For Li2O (antifluorite), the lattice parameter a depends on share of Li replaced by K. Which value gives 4.94 Å, within 0.09 Å? r2SCAN calculations in the unnamed plane-wave code decide. We may pick from 0, 12.5, 62.5, 87.5 and 100 %. No other setting can be run.

The search begins at 62.5 %, with a result of 5.95 Å.

Too high, then. With one run, the direction is not yet clear. We try 12.5 % next and get 4.92 Å. The result matches 4.94 Å within the tolerance. We stop here.